For AlGaO3 (R32), the mean nearest-neighbour distance depends on the pressure. We look for the setting that gives 1.911 Å, within 0.001 Å, using PBE in VASP. Runs can only be made at 0, 2.5, 5 and 7.5 GPa.

The first run, at 7.5 GPa, gives 1.894 Å. Here the result is too low. Since pressure usually brings the atoms closer together, we can tell where to look rather than guess. The next run uses 5 GPa, and it yields 1.900 Å. Drawing a straight line through the last two results, we expect the target near 0.4 GPa. We run at 0 GPa, the closest setting available, and obtain 1.914 Å. The target is now enclosed by the runs at 0 GPa and 5 GPa. We pick 2.5 GPa in between and obtain 1.907 Å. The settings 0 GPa and 2.5 GPa are neighbours, and the target of 1.911 Å lies between their results. Neither result is within the tolerance, though. The closest is 0 GPa, with 1.914 Å. A straight line between the two results reaches the target at about 1.1 GPa.